Search among 8 crystals of two elements for one with a volume per atom of 10.0 Å³, with a tolerance of 0.8 Å³. The volume per atom of each candidate is calculated in turn, with PBE in the unnamed code.

Already available for every candidate is the mean atomic mass, listed here.

| candidate | mean atomic mass (u) |
|---|---|
| Si3As2 (P-3m1) | 46.8 |
| MgH2 (fluorite) | 8.8 |
| KGe3 (I-4m2) | 64.2 |
| PtGe (Pnma) | 133.9 |
| Pb2P (antifluorite) | 148.5 |
| Be4Se3 (I4/mmm) | 39.0 |
| InHg (rock salt) | 157.7 |
| KAg (WC type) | 73.5 |

Earlier results for crystals of two elements show that those with a higher mean atomic mass mostly have a larger volume per atom. This guides the choice among the candidates.

A first calculation on Si3As2 returns 18.9 Å³. With the value too high, MgH2 comes next for its lower mean atomic mass of 8.8 u, and it gives 9.0 Å³. The result lies below the target, so the search moves to a higher mean atomic mass. Be4Se3, at 39.0 u, gives 14.2 Å³. Search closed without a result. The target was 10.0 Å³, and from the completed runs and the search rule the mean atomic mass needed falls between 8.8 u and 39.0 u. For the candidates still untried, every mean atomic mass lies outside that range. MgH2's result of 9.0 Å³ came closest.